This entry identifies which of 10 crystals of space group Im-3m has a density of 7.41 g/cm³, within 0.30 g/cm³. It calculates the density for one candidate at a time with PBE in VASP. For every candidate, the mean atomic mass is already known and appears in the table.

```
candidate  mean atomic mass (u)
GeS3                      42.20
Hf4Ta                    178.98
CaB12                     13.06
WGe4                      94.87
LiBe4                      8.60
K4BeCl3                   33.97
Sn3C5                     52.02
BeH4                       2.61
Si4B                      24.63
SiS2                      30.74
```

Earlier results for crystals of space group Im-3m show that those with a higher mean atomic mass mostly have a higher density. This guides the choice of candidates. A calculation for LiBe4, the first candidate, gives a density of 1.21 g/cm³. The value is too low, so Sn3C5, with a higher mean atomic mass of 52.02 u, comes next and gives 6.73 g/cm³. Since the value lies below the target, the search picks WGe4, whose mean atomic mass of 94.87 u is higher. It gives 7.56 g/cm³. The search ends here, after three runs, with this crystal as the answer.